We want to find the thickness of a film with (11-20) faces at which HfWN2 (P-6m2) has a surface energy of 2.89 J/m², to within 0.01 J/m², using LDA calculations in the unnamed code. Calculations are available only at the following settings: 4.4, 5.8, 7.3 and 8.7 Å.

A first calculation at 8.7 Å yields 2.83 J/m².

The opening run was placed at the edge of the range of settings. Its result fell short of the target, which leaves only the settings on one side to explore. Moving to 7.3 Å gives 2.86 J/m².

Since the last step helped but fell short, we take a further step to 4.4 Å, which gives 3.02 J/m².

With the target enclosed by the results at 4.4 Å and 7.3 Å, we choose 5.8 Å between them and obtain 2.89 J/m².

Since this agrees with 2.89 J/m² within the tolerance, the search is complete after four runs.

To summarise the procedure, the runs are set out below in the order in which they were carried out.

```
thickness (Å)  surface energy (J/m²)
8.7                             2.83
7.3                             2.86
4.4                             3.02
5.8                             2.89
```